Finding the pressure at which Na3CuI4 (R-3m) reaches a given volume per atom

Our task is to locate the pressure that brings the volume per atom of Na3CuI4 (R-3m) to 29.949 Å³, within 0.100 Å³, by means of PBE calculations in SIESTA. The search is restricted to the settings at which runs can be performed, namely 0, 0.5, 1, 1.5 and 2 GPa.

We begin at 0 GPa, which yields 31.551 Å³.

We know from physics that pressure lowers the volume per atom. With the present value too high, the appropriate next setting is 0.5 GPa, and the calculation there gives 30.837 Å³.

A linear estimate from the last two results places the target near 1.12 GPa. We therefore run at 1 GPa, the nearest setting available, and obtain 30.214 Å³.

We have moved the right way but have not yet gone far enough. A run at 1.5 GPa gives 29.654 Å³.

We conclude that the target of 29.949 Å³ cannot be met with the available settings. It falls between the results for 1 GPa and 1.5 GPa, neighbours in the list, and both miss the tolerance. The closest result, 30.214 Å³, belongs to 1 GPa. A linear fit between the two points reaches the target at about 1.24 GPa.